## Crystals that contain gallium: selection by band gap

The question addressed was which of 13 crystals that contain gallium would have a band gap of 3.5 eV with a tolerance of 0.1 eV. Calculations with rSCAN in GPAW were performed on one candidate at a time. The calculations used structures that had previously been relaxed with PBEsol. The candidates are listed below together with their mean atomic mass, which was known in advance.

\begin{tabular}{lrr}
\hline
candidate & structure & mean atomic mass (u) \\
\hline
Ga2SbP & R3m & 73.0 \\
ScGa3O6 & Cm & 35.0 \\
AlGaIn4As2P4 & C222 & 69.1 \\
Ga3In2N5 & C2 & 50.9 \\
YSc4GaN6 & P4mm & 35.2 \\
GaCuSe2 & I-42d & 72.8 \\
Al2Ga3InAs6 & P31m & 69.0 \\
GaIn2AsP2 & I-4m2 & 72.7 \\
Al3Ga2InP6 & Cm & 43.4 \\
Ga3SbAs3P & Pm & 73.3 \\
ScAlGaIn3N6 & Cm & 47.5 \\
Ga3InN4 & P3m1 & 47.5 \\
GaInN2 & P-4m2 & 53.1 \\
\hline
\end{tabular}

Among crystals that contain gallium, a higher mean atomic mass had been found mostly to go with a smaller band gap in earlier results. The search made use of this trend.

The first calculation, for Ga3In2N5, yielded 1.1 eV. As the value fell short of the target, the next candidate was ScGa3O6, whose mean atomic mass was lower at 35.0 u. The result was 3.4 eV. This result identified the crystal that had been sought, after two runs.